The search covers 10 crystals of space group Cm. Target: a minimum direct gap of 4.0 eV, within 0.1 eV. Each candidate is calculated in turn, with GLLB-SC in GPAW. The structures were relaxed beforehand with r2SCAN.

Below, each candidate appears with its known mean atomic mass.

\begin{tabular}{lr}
\hline
candidate & mean atomic mass (u) \\
\hline
MgCd5SeS5 & 68.8 \\
YScIn2N4 & 52.4 \\
Al4AsP3 & 34.5 \\
Pb7Te3Se3S & 150.2 \\
CaMg2CdSe4 & 64.6 \\
Al3In2BN6 & 33.8 \\
MgVAsO6 & 27.4 \\
Zn2BeHg3Te6 & 125.6 \\
GaAl3As4 & 56.3 \\
Cd3Te2S & 104.1 \\
\hline
\end{tabular}

The choice is guided by earlier results for crystals of space group Cm. There, a higher mean atomic mass usually means a smaller minimum direct gap.

The opening candidate, Pb7Te3Se3S, yields 1.2 eV. That is too low. The next candidate has a lower mean atomic mass: YScIn2N4, at 52.4 u. It gives 2.4 eV. The value lies below the target. A candidate with a lower mean atomic mass is needed. MgVAsO6, at 27.4 u, gives 4.0 eV. This crystal fits the requirement. No further candidates are needed.